For 12 crystals that contain lanthanum, the band gap is calculated successively with LDA in VASP until one is found with a value of 2.92 eV, within 0.10 eV. The table below lists the mean nearest-neighbour distance of every candidate, taken from earlier calculations.

| candidate | mean nearest-neighbour distance (Å) |
|---|---|
| LiLaGa3 (I-4m2) | 2.6432 |
| La2SO2 (P-3m1) | 2.5041 |
| LaCuO2 (R-3m) | 1.9327 |
| La2ZnGaAg4 (R-3m) | 2.7664 |
| BaLaFe2O6 (Fm-3m) | 2.0665 |
| CsLaO2 (P4mm) | 2.4102 |
| LaScAlBiO6 (R3) | 2.0110 |
| KLaHf2O6 (Pmm2) | 2.1613 |
| LaYAl2O6 (P-3m1) | 1.9304 |
| LaInO3 (P3m1) | 2.2382 |
| LaYMgO4 (I4mm) | 2.0500 |
| LaScNb2O8 (C2) | 1.9495 |

Prior results for crystals that contain lanthanum suggest that the band gap is mostly smaller where the mean nearest-neighbour distance is larger, and the search makes use of this relation.

For LiLaGa3, the first candidate, the band gap is found to be 0.00 eV.

Because this value is below the target, the next calculation concerns LaScAlBiO6, whose mean nearest-neighbour distance is smaller, at 2.0110 Å. It returns 2.93 eV.

This crystal is therefore the one sought, and the search concludes.